The question is which of 17 crystals of space group P3m1 has a minimum direct gap of 2.131 eV, within 0.070 eV. The minimum direct gap is calculated for one candidate at a time with PBEsol in FLEUR. The candidates are listed below with their mean atomic mass, which is known beforehand.

```
candidate,mean atomic mass (u)
LaYS3,64.80
YScO3,36.37
GeSn2Te2Se,107.37
Zn3TeSeS,72.46
HgPbSe2,141.43
Y2CdSe4,86.59
MgCdSeS,61.94
MgCd2Te3,105.32
ScBN2,20.95
Zn3HgSeS3,71.49
CuInS2,60.62
Ca2AsI,70.49
MgZn3Se4,67.04
Zn2CdSe3,80.01
Al3As2P,43.63
CaZn2AsP,55.35
AlGa2AsP2,50.55
```

In earlier results for crystals of space group P3m1, the mean atomic mass and the minimum direct gap mostly move in opposite directions, a higher mean atomic mass corresponding to a smaller minimum direct gap. This trend directs the search.

Starting with Zn3HgSeS3, one obtains 0.705 eV. The result falls short of the target. The next candidate is therefore YScO3, whose mean atomic mass is lower at 36.37 u. Its result is 4.032 eV. A straight line through the two latest results reaches the target at a mean atomic mass near 56.44 u. With 55.35 u, CaZn2AsP is the nearest remaining candidate and gives 0.662 eV. The last two results, connected by a straight line, point to a mean atomic mass of about 47.08 u. The next candidate is therefore Al3As2P, whose mean atomic mass of 43.63 u is closest. Its result is 2.097 eV. The crystal thus meets the target of 2.131 eV, and no further candidate is examined.